### Selecting from crystals of space group P3m1 that contain arsenic by maximum zone-centre phonon frequency without LO shift

The target is a maximum zone-centre phonon frequency without LO shift of 314.6 cm⁻¹, within 7.0 cm⁻¹, among 9 crystals of space group P3m1 that contain arsenic. Each candidate is calculated separately with SevenNet-0+D3(BJ) in SevenNet. Known values of mean atomic mass for the candidates:

| candidate | mean atomic mass (u) |
|---|---|
| AlGaSbAs | 73.35 |
| CaInAs | 76.61 |
| BaInAs | 109.02 |
| Bi5AsTe3Se3 | 144.96 |
| Ga3AlAs4 | 66.98 |
| Al3SbAs2 | 58.76 |
| Al2GaAs3 | 58.08 |
| Bi5AsTe5Se4 | 138.25 |
| AlInAsP | 61.92 |

In earlier results for crystals of space group P3m1 that contain arsenic, mean atomic mass and maximum zone-centre phonon frequency without LO shift mostly move in opposite directions, a higher mean atomic mass coming with lower values of maximum zone-centre phonon frequency without LO shift. The next candidate is chosen accordingly.

The first candidate is Al3SbAs2, with a maximum zone-centre phonon frequency without LO shift of 341.8 cm⁻¹. This is more than the target, which points toward a higher mean atomic mass. Ga3AlAs4, with 66.98 u, gives 310.9 cm⁻¹. This is the crystal that was looked for, and the search ends.